**A target maximum zone-centre phonon frequency without LO shift among crystals that contain silicon**

We have 12 crystals that contain silicon. We want one whose maximum zone-centre phonon frequency without LO shift is 1035 cm⁻¹, give or take 30 cm⁻¹. Candidates are calculated one by one with PBE in the unnamed code. From earlier calculations we have the mean nearest-neighbour distance of all candidates. The table lists them.

| candidate | mean nearest-neighbour distance (Å) |
|---|---|
| VCoSi (half-Heusler) | 2.3464 |
| Si2Ge2Sn (R3m) | 2.4668 |
| Si3Ge4Sn2C (Cm) | 2.2932 |
| Si10GeC (Cm) | 2.1784 |
| Ni8Si7Ge (Pm) | 2.2955 |
| Si5GeC2 (Cm) | 1.9330 |
| NbSi (Cmmm) | 2.6006 |
| Hf3Si3N8 (Imm2) | 1.8097 |
| Ba3SiSe (P3m1) | 3.2848 |
| MnSi2 (fluorite) | 2.3892 |
| SiPN3 (Amm2) | 1.6732 |
| SiO2 (P3_121) | 1.6255 |

For crystals that contain silicon, earlier results link mean nearest-neighbour distance and maximum zone-centre phonon frequency without LO shift. Where the mean nearest-neighbour distance is larger, the maximum zone-centre phonon frequency without LO shift is mostly lower. That steers the search.

First up is NbSi, with a result of 394 cm⁻¹.

The value falls short. We choose SiPN3 next, since its mean nearest-neighbour distance, 1.6732 Å, is smaller. It gives 1104 cm⁻¹.

A straight line through the last two results puts the target at a mean nearest-neighbour distance of about 1.7633 Å. Of the candidates left, Hf3Si3N8 comes nearest, at 1.8097 Å, and it gave 908 cm⁻¹.

The search ends here without a match. The results so far and the rule behind the search suggest that the wanted crystal should have a mean nearest-neighbour distance between 1.6732 Å and 1.8097 Å. None of the untried candidates falls in that range. The closest result was that of SiPN3, at 1104 cm⁻¹.